On the share of Se replaced by S required for a chosen entropy at 298 K in KLiSe (P4/nmm)

The aim is to find the share of Se replaced by S at which KLiSe (P4/nmm) has an entropy at 298 K of 33.28 J/(K·mol of atoms), to within 0.30 J/(K·mol of atoms). Each run uses PET-OMAD-S in UPET 0.3.1. The accessible settings are limited to 0, 25, 50, 75 and 100 %.

At 75 %, the starting point, the result is 30.80 J/(K·mol of atoms). A second point is needed, as the first is too low and says nothing about the trend. At 50 % the value is 32.11 J/(K·mol of atoms). A straight line through the last two runs reaches the target at about 28 %. The nearest available setting is 25 %, which gives 33.37 J/(K·mol of atoms). This is within the tolerance, and the search ends.